# Finding a given formation energy among crystals that contain tin

To find which of 14 crystals that contain tin comes within 0.050 eV/atom of a formation energy of -1.351 eV/atom, I ran PET-OMat-S in UPET 0.3.1 for one candidate at a time. Earlier calculations already give the mean nearest-neighbour distance of every candidate. They are listed below.

| candidate | structure | mean nearest-neighbour distance (Å) |
|---|---|---|
| CsSnBr3 | Pnma | 3.092 |
| Be2GeSnAs4 | I-4 | 2.344 |
| Co3Ni3Sn4S4 | Cm | 2.313 |
| NiCu2Sn | Heusler | 2.624 |
| Si5Sn2C5 | Cm | 1.906 |
| Sc2Sn2Se5 | Cm | 2.726 |
| Ge3Sn | C2/m | 2.553 |
| Zn3SnSe4 | P4/mmm | 2.653 |
| Ge2SnTe2S | Cm | 2.710 |
| Fe6Si3Ge2Sn | P3m1 | 2.418 |
| Mn3SnC | Pm-3m | 2.108 |
| Si7Ge2SnC2 | Cm | 2.127 |
| Zn2Ni3Sn2 | C2/m | 2.501 |
| IrSn | P6/mmm | 2.763 |

For crystals that contain tin, earlier results show a lower formation energy mostly in those with a larger mean nearest-neighbour distance. The search follows this.

I started with Zn2Ni3Sn2. Its formation energy comes out as -0.141 eV/atom.

Above the target. IrSn has a larger mean nearest-neighbour distance, 2.763 Å, and gives -0.144 eV/atom.

Too high. I moved to a larger mean nearest-neighbour distance with CsSnBr3 (3.092 Å), which gives -1.371 eV/atom.

So this crystal is the one that was wanted, and no further candidates need to be checked.